Tuning the mean nearest-neighbour distance of HfO2 (P4_2/nmc) by biaxial strain in the (001) plane

Using VASP 6.6.1 with PBE, we change the biaxial strain in the (001) plane for HfO2 (P4_2/nmc) until its mean nearest-neighbour distance lies within 0.001 Å of 2.071 Å. The available settings are -0.75, 0, +0.75 and +1.5 %, and no others.

We start at 0 % and obtain 2.064 Å.

The current result is too low. Because stretching a crystal usually moves its atoms apart, the step goes to +0.75 %. It gives 2.071 Å.

The result is close enough to 2.071 Å, and the search ends here.